At what biaxial strain in the (11-20) plane does the volume per atom of CsLaS2 (R-3m) reach 31.2 Å³, to within 0.1 Å³? We answer this with calculations using PBEsol in VASP 6.6.1. Only the settings -0.8, 0, +0.8 and +1.6 % are open to calculation, and no values in between can be tried.

The search opens with a run at 0 %, which gives 31.5 Å³.

So far the value is too high. Physics gives a clear hint here: stretching a crystal usually gives it more volume. Following that hint, we move to -0.8 % and obtain 31.2 Å³. This is within the tolerance, and the search ends here after two runs.